Adjusting the strain along [100] under uniaxial stress to obtain the required band gap in GaHgCl4 (P-1)

The aim is to find the strain along [100] under uniaxial stress at which the band gap of GaHgCl4 (P-1) reaches 5.236 eV, to within 0.005 eV. This is answered with G0W0@r2SCAN calculations in VASP. Each structure had already been relaxed with HSE06+D3, and these calculations were performed on the resulting geometries. Runs may be carried out at -2.4, -1.2, 0, +1.2 and +2.4 %, and at no other settings.

The search begins at 0 %, where the value is 5.194 eV.

Too low so far. A second run, needed to establish the direction, is made at −1.2 % and returns 5.168 eV.

Fitting a straight line to the last two results puts the target at roughly +1.9 %. The closest setting that can be used is +2.4 %, and it gives 5.237 eV.

The result is within tolerance, which concludes the search.